At which pressure does the mean nearest-neighbour distance of BaTiO3 (cubic perovskite) reach 2.161 Å, within 0.001 Å? Calculations with rigid-ion Morse in LAMMPS are used to find out. Results can be obtained at 0, 1.5, 3 and 4.5 GPa, but not at intermediate settings.

Starting at 0 GPa, the calculation returns 2.167 Å. The value so far is too high. Since pressure usually brings the atoms closer together, the next setting is 1.5 GPa. It gives 2.161 Å. This meets the tolerance. The search is complete.